One of 13 films that contain tellurium with a work function of 4.74 eV, within a tolerance of 0.05 eV, is sought. The candidates are calculated in turn with r2SCAN, using VASP.

Earlier calculations provide the mean nearest-neighbour distance for every candidate. These values are collected in the following table.

| candidate | crystal structure | film | mean nearest-neighbour distance (Å) |
|---|---|---|---|
| PtTe(10-10) | NiAs type | 7.3 Å | 2.7595 |
| ZnCuTe2(11-20) | P3m1 | 8.3 Å | 2.5314 |
| In2TeSe(11-20) | R-3m | 6.4 Å | 2.8991 |
| Sn3TeSe2(100) | Immm | 6.5 Å | 2.9143 |
| Ge2Sb2Te5(010) | Cm | 9.0 Å | 2.7869 |
| Cd2TeSe(100) | P4/nmm | 6.3 Å | 2.7325 |
| LaTe(110) | rock salt | 13.6 Å | 3.1850 |
| Ti5Te2Se3(11-20) | – | 8 Å, Te at the surface | 2.5302 |
| Sn2TeSe(11-20) | R-3m | 6.5 Å | 2.9454 |
| Zr5Te4(110) | I4/m | 7.6 Å | 2.9090 |
| GaIn2Te2Se(11-20) | P3m1 | 6.3 Å | 2.7619 |
| Ta4InTe4Se4(001) | F-43m | 16.5 Å | 2.6098 |
| ReMoTe2S2(110) | Imm2 | 5.0 Å | 2.4736 |

In earlier results for films that contain tellurium, the work function mostly falls as the mean nearest-neighbour distance rises, a larger mean nearest-neighbour distance going with a smaller work function. This trend guides the selection.

As the first candidate, GaIn2Te2Se(11-20) is taken. Its work function comes out as 4.63 eV. A crystal with a smaller mean nearest-neighbour distance is needed because the last value is too low. The choice falls on Cd2TeSe(100) (mean nearest-neighbour distance 2.7325 Å), which gives 4.91 eV. Since the value exceeds the target, a candidate with a larger mean nearest-neighbour distance is chosen, namely PtTe(10-10) (2.7595 Å). The calculation yields 4.71 eV. With this, the crystal that was sought has been found.